Target: a product of resistivity and mean free path of 11.39 ×10⁻¹⁶ Ω m² (tolerance 0.03 ×10⁻¹⁶ Ω m²) for Li2AuSn (F-43m), adjusted through the pressure. Method: PBEsol, VASP 6.6.1. Within this data set, the setting takes the values 0, 1.5, 3, 4.5 and 6 GPa only.

The first run, at 3 GPa, gives 11.52 ×10⁻¹⁶ Ω m². The result lies above the target. A second run at 0 GPa, needed to establish the direction, gives 11.82 ×10⁻¹⁶ Ω m².

From a straight line through the previous two runs, the target is expected at about 4.3 GPa. The next run was therefore made at 4.5 GPa and gives 11.38 ×10⁻¹⁶ Ω m². This value lies within the tolerance of the target, and the search stops here.